# Matching the volume per atom of Si8GeSn3 (Cm) to a goal through the strain along [001] under uniaxial stress

The question here is at which strain along [001] under uniaxial stress the volume per atom of Si8GeSn3 (Cm) reaches 25.20 Å³, within 0.02 Å³. We answer it with r2SCAN calculations in VASP. The available settings are limited to -2.25, -1.5, -0.75 and 0 %.

The first run, at 0 %, gives 25.31 Å³. Our current value is too high, and stretching a crystal usually gives it more volume. The search therefore moves to -1.5 %, which gives 25.07 Å³. From a straight line through the previous two runs, the estimate is about -0.69 %. The next run is at -0.75 %, as near to it as we can get, giving 25.19 Å³. The result is close enough to the target, so we are done after three runs.